I searched for the biaxial strain in the (0001) plane that gave MgCdGeSnO6 (R3) an in-plane stress of 10.8 GPa within 1.0 GPa, calculating each setting with r2SCAN in VASP. The set of settings open to calculation was -3, -1.5, +1.5 and +3 %, and nothing else.

My first run was at -1.5 %. It gave -6.1 GPa. Since more stretching needs more tensile stress and the current value was too low, the next run went to +1.5 %. That run gave 5.6 GPa. A linear estimate from the previous two points gave about +2.8 %. I ran the nearest available setting, +3 %, which gave 10.7 GPa. The result was within the tolerance, which ended the search after three runs.

All runs mentioned so far are collected below in the order they were carried out.

```
strain (%)  in-plane stress (GPa)
-1.5                         -6.1
1.5                           5.6
3                            10.7
```